### Selection of a crystal with a chosen elastic constant C44 from crystals of space group P3m1

This search runs through 10 crystals of space group P3m1 to find an elastic constant C44 of 102.86 GPa, allowing 4.00 GPa. Calculations with PBEsol in VASP are done for one crystal at a time. For each candidate, the mean nearest-neighbour distance is already available from previous calculations.

\begin{tabular}{lr}
\hline
candidate & mean nearest-neighbour distance (Å) \\
\hline
In3AsP2 & 2.5594 \\
MgZnCd2Te4 & 2.7377 \\
YAgS2 & 2.5286 \\
TiVCN & 2.0921 \\
Ti3AlN4 & 1.9332 \\
Pb4TeSeS2 & 2.8519 \\
In3NiCu & 2.6235 \\
Mg3Cd3Se5S & 2.5623 \\
Zr2NbCN2 & 2.2455 \\
Zn2CdSe3 & 2.4690 \\
\hline
\end{tabular}

For crystals of space group P3m1, earlier results indicate that the elastic constant C44 is mostly lower where the mean nearest-neighbour distance is larger. This serves as a guide. YAgS2 is calculated first and gives an elastic constant C44 of 9.12 GPa. The value lies below the target. Next comes TiVCN, which has a smaller mean nearest-neighbour distance, namely 2.0921 Å, and gives 101.13 GPa. The target is reached with TiVCN, at 101.13 GPa, after two runs.